Screening crystals that contain potassium by effective electron mass

Search among 15 crystals that contain potassium for an effective electron mass of 0.20 mₑ, within 0.05 mₑ. Each candidate is calculated separately with PBE, using VASP. From earlier calculations, the minimum direct gap of every candidate is known. The values are:

| candidate | structure | minimum direct gap (eV) |
|---|---|---|
| K2SiF6 | Fm-3m | 7.20 |
| K4CdP2 | R-3m | 0.91 |
| KCuTe2H2 | Pm | 0.93 |
| K2VAgS4 | Fddd | 1.41 |
| KNa2PS4 | I-42m | 2.64 |
| KYC4 | C2/m | 2.55 |
| K3Na2Br5 | I4/mmm | 4.00 |
| K3S2O | P3 | 1.56 |
| K6IBrO2 | P4/mmm | 0.94 |
| K2Au2I3Br3 | Fmm2 | 0.55 |
| K4P3Cl3 | Cm | 1.94 |
| K2La2Zr3O10 | I4/mmm | 3.20 |
| KLaSn2O6 | P4/mmm | 1.67 |
| KSn2BiO6 | C2/m | 1.95 |
| K2TaSbO6 | Fm-3m | 2.28 |

Within crystals that contain potassium, earlier results show that candidates with a larger minimum direct gap mostly have a larger effective electron mass. The next candidate is chosen accordingly. The search begins with K2TaSbO6, which gives 0.35 mₑ. Since the value exceeds the target, we move to a smaller minimum direct gap and take KSn2BiO6, whose minimum direct gap is 1.95 eV. The result is 0.38 mₑ. The rule of thumb fails for KSn2BiO6, whose result moved away from the target. So the minimum direct gap is not sufficient as a guide, and the search proceeds. To lower the result, K3S2O is taken next, with a smaller minimum direct gap of 1.56 eV. It gives 0.48 mₑ. For K3S2O, the value moved away from the target. This shows that the minimum direct gap is not the only factor. We continue. Since the value exceeds the target, we move to a smaller minimum direct gap and take K6IBrO2, whose minimum direct gap is 0.94 eV. The result is 0.33 mₑ. Too high. Next is a crystal with a smaller minimum direct gap, namely K2Au2I3Br3 (0.55 eV), which gives 0.19 mₑ. This crystal meets the target 0.20 mₑ within the tolerance, so it is the one sought. The search ends after five runs.